Goal: the share of Ga replaced by Gd where Ga2O3 (C2/m)'s net spin moment per atom comes to 2.8 μB, within 0.1 μB. Calculations are done with mBEEF in VASP. The structures come from an earlier relaxation with PBEsol. Runs are possible only at 25, 50, 75 and 100 %.

We begin at 25 % and get 0.7 μB. The first run sat at an end of the range. Its value was too low. So only the settings on one side are left. We try 75 % next and get 2.1 μB. Draw a straight line through the last two results. It meets the target near 100 %. So the next run is at 100 %, which gives 2.8 μB. The run at 100 % gives 2.8 μB, which meets the target of 2.8 μB.

The runs are collected in the following table, in the order they were made.

```
share replaced (%)  net moment per atom (μB)
25                                       0.7
75                                       2.1
100                                      2.8
```